### Finding the right biaxial strain in the (010) plane for a chosen volume per atom in BaCaSi4 (C222_1)

We look for the biaxial strain in the (010) plane that gives BaCaSi4 (C222_1) a volume per atom of 23.86 Å³, within 0.03 Å³. Each run is a SevenNet-0 calculation in SevenNet. Runs were possible at a fixed set of settings only. These were 0, +0.75, +1.5 and +2.25 %.

A first calculation at 0 % gives 23.51 Å³.

The current value is too low. Here the physics helps, since stretching a crystal usually gives it more volume. The next setting is therefore +0.75 %. It gives 23.68 Å³.

Fitting a straight line to the last two runs gives about +1.54 %. So the next run is at +1.5 %. It gives 23.86 Å³.

That meets the target of 23.86 Å³, so the search is over.

All of these runs are collected in the table below. They appear in the order they were made.

| strain (%) | volume per atom (Å³) |
|---|---|
| 0 | 23.51 |
| 0.75 | 23.68 |
| 1.5 | 23.86 |